This section shows how the shear strain between [100] and [001] needed for a minimum direct gap of 0.685 eV in Si3Sn (P-4m2) can be found by calculation. We accept a deviation of 0.004 eV and use optB88-vdW in CP2K 2026.2. The calculations can be carried out only at the following settings: 0, +1.8, +3.6 and +5.4 %.

The first run, at 0 %, gives 0.721 eV.

Since the first run sat at the edge of the available settings and its value was too high, the remaining settings all lie on one side. Of these, +1.8 % is tried next and gives 0.711 eV.

Assuming a straight line through the two most recent points, we expect the target at about +6.5 %. The run at +5.4 %, the nearest available setting, gives 0.637 eV.

If we draw a straight line through the last two runs, it meets the target at roughly +3.1 %. We therefore take the nearest available setting, +3.6 %, and obtain 0.682 eV.

Since this value is close enough to the target of 0.685 eV, the search is complete. It took four runs.